## Determination of the share of Ge replaced by Si at which Ni2PdPtGe4 (Pm) attains a specified shear modulus

Which share of Ge replaced by Si gives Ni2PdPtGe4 (Pm) a shear modulus of 57.6 GPa, to a tolerance of 1.0 GPa? Runs with MACE-MPA-0 in MACE 0.3.16 settle the question. Runs can be performed only at 0, 25, 50 and 75 %.

The search begins at 75 %, which gives 67.1 GPa.

At the extreme setting used first, the value was too high. This leaves only the settings on one side to be tried. The run at 25 % gives 52.8 GPa.

From the last two runs, a linear estimate puts the target at about 42 %. At 50 %, the nearest setting to this, the result is 57.2 GPa.

That result lies within the tolerance, and the search is complete.